The task is to find the pressure at which the lattice parameter c of Cs2Pb2I3Cl3 (P-4m2) reaches 11.3745 Å, within 0.0300 Å. Calculations with r2SCAN+rVV10 in the unnamed plane-wave code answer this. Calculations are available only at 0, 1.5, 3 and 6 GPa.

Run 1 is at 3 GPa and gives 11.6252 Å.

A result that is too high calls for a change of setting. The change is chosen because pressure usually shortens the lattice parameters. 6 GPa is taken next. It yields 11.3856 Å.

This value is close enough to the target. The search is complete.